## Locating a required substitution energy among gold-doped crystals

This experiment searches 12 gold-doped crystals for a substitution energy of -0.61 eV, with a tolerance of 0.09 eV. The substitution energy of each candidate is obtained separately with PBEsol in VASP.

Values of distance to the site's neighbours from earlier calculations are given for all candidates in the table below.

| candidate | crystal structure | defect | mean distance to neighbours (Å) |
|---|---|---|---|
| FeNi6Pt | Fm-3m | Au-doped, cell of 32 atoms | 2.53 |
| Al3NiPtRh | Amm2 | Au-doped, cell of 24 atoms | 2.66 |
| Zr2Ag | I4/mmm | Au-doped, cell of 27 atoms | 3.07 |
| Na3In2Ag | Fd-3m | Au-doped, cell of 24 atoms | 2.90 |
| Al2CoO4 | spinel | Au-doped, cell of 28 atoms | 2.12 |
| Y2CoAgSb2 | R3m | Au-doped, cell of 24 atoms | 2.87 |
| NaZnSb | P4/nmm | Au-doped, cell of 24 atoms | 2.82 |
| Al3Ag | C2/m | Au-doped, cell of 36 atoms | 2.84 |
| Al4CuRh | I422 | Au-doped, cell of 24 atoms | 2.63 |
| LaZnAgAs2 | P3m1 | Au-doped, cell of 30 atoms | 2.61 |
| TiOs | CsCl type | Au-doped, cell of 32 atoms | 2.70 |
| NiCuSi | half-Heusler | Au-doped, cell of 24 atoms | 2.42 |

Among gold-doped crystals, earlier calculations indicate that a larger distance to the site's neighbours usually goes with a lower substitution energy, and the search is guided accordingly. Candidate 1: Au-doped TiOs. Result: 1.54 eV. Above target. Next: Au-doped Zr2Ag, larger distance to the site's neighbours (3.07 Å). Result: -0.98 eV. This is too low, so a crystal with a smaller distance to the site's neighbours is taken next: Au-doped Na3In2Ag, with 2.90 Å. It gives -0.57 eV. This is the crystal that was sought, and the search ends.